Which of these 15 crystals that contain lead has a minimum direct gap of 1.583 eV, within 0.100 eV? To answer that, the candidates were calculated one at a time with PBEsol in VASP. The mean atomic mass of every candidate was known beforehand. Here it is:

| candidate | structure | mean atomic mass (u) |
|---|---|---|
| ZrTiPb2O6 | Fm-3m | 64.95 |
| LiScPb2O6 | P-31m | 56.23 |
| CsAgPb2Br6 | P4/mmm | 113.46 |
| MgHg2PbS4 | P3m1 | 95.12 |
| Sr2MoPbO6 | Fm-3m | 57.44 |
| LuTaPb2O6 | P4/mmm | 86.63 |
| BaSi2PbO6 | Amm2 | 49.67 |
| NaLaPb2O6 | I-42m | 67.23 |
| Mg2GePbO4 | Cm | 49.05 |
| BaZrHfPbO6 | Pmmm | 71.02 |
| CaPbC2O6 | R-3 | 36.73 |
| Ba4HfSnPb2O12 | P4/mmm | 72.65 |
| Si4PbC5 | P3m1 | 37.96 |
| Cs4SnPbCl12 | P4/mmm | 71.28 |
| Pb5Te2Se2S | R3m | 148.12 |

Earlier results for crystals that contain lead show that those with a higher mean atomic mass mostly have a smaller minimum direct gap. That gives a sensible way to choose which candidate to try.

Starting with Pb5Te2Se2S, the calculated minimum direct gap is 0.384 eV. Since the value falls short, the next candidate is MgHg2PbS4, whose mean atomic mass of 95.12 u is lower. The result is 0.450 eV. This is less than the target, which points toward a lower mean atomic mass. BaZrHfPbO6, with 71.02 u, gives 3.609 eV. A straight line through the last two results puts the target at a mean atomic mass of about 86.48 u. Of the crystals left, LuTaPb2O6 comes nearest (86.63 u), and it gives 1.009 eV. From a linear estimate based on the last two results, a mean atomic mass of about 83.18 u is needed. Among the remaining crystals Ba4HfSnPb2O12, at 72.65 u, is nearest to that. It gives 0.511 eV. The rule of thumb did not hold for Ba4HfSnPb2O12, whose value moved away from the target. The mean atomic mass is only part of the picture, and the search goes on. Since the value falls short, the next candidate is Cs4SnPbCl12, whose mean atomic mass of 71.28 u is lower. The result is 1.598 eV. This crystal is the answer, since its result is within the tolerance of the target.